### Finding a crystal with a set ionisation energy among films that contain silicon

This section searches 14 films that contain silicon for an ionisation energy of 9.6 eV, within 0.2 eV. Each candidate is calculated in turn with HSE06@PBE in GPAW 26.7.0. Before these calculations, all structures were relaxed with PBE. Earlier calculations give the band gap for every candidate. They are listed below.

\begin{tabular}{lrrr}
\hline
candidate & crystal structure & film & band gap (eV) \\
\hline
BaSiN2(001) & Cmce & 7.7 Å & 2.69 \\
Si2Ge3Sn(100) & Pmn2\_1 & 4.1 Å, H-capped & 2.62 \\
SiO2(110) & rutile & 6.0 Å & 6.04 \\
SiS2(110) & I-42d & 14.0 Å & 3.60 \\
SiGeO4(010) & Cmmm & 12.4 Å & 3.89 \\
GeSiC2(110) & I-42d & 11.1 Å, H-capped & 2.95 \\
Si2Ge(010) & Imm2 & 11.8 Å, H-capped & 1.57 \\
Zr2SiSnO8(100) & I-4m2 & 3.4 Å & 4.08 \\
Si5PbC6(10-10) & P31m & 14.4 Å & 2.39 \\
SiSnC2(10-10) & P6\_3mc & 5.8 Å & 1.07 \\
K2SiF6(110) & Fm-3m & 11.7 Å & 8.85 \\
ZnSiN2(11-20) & P3m1 & 4.6 Å & 2.49 \\
SiGe5(010) & Imm2 & 18.2 Å, H-capped & 1.03 \\
ZnSiP2(110) & I-42d & 5.7 Å & 0.93 \\
\hline
\end{tabular}

Among films that contain silicon, a larger band gap mostly goes with a higher ionisation energy. The search uses this to pick candidates.

The first run is for Si2Ge3Sn(100). It gives 5.4 eV.

Too low a value calls for a larger band gap. The next candidate is SiO2(110), at 6.04 eV. The result is 9.5 eV.

The tolerance is met. The search ends after two runs.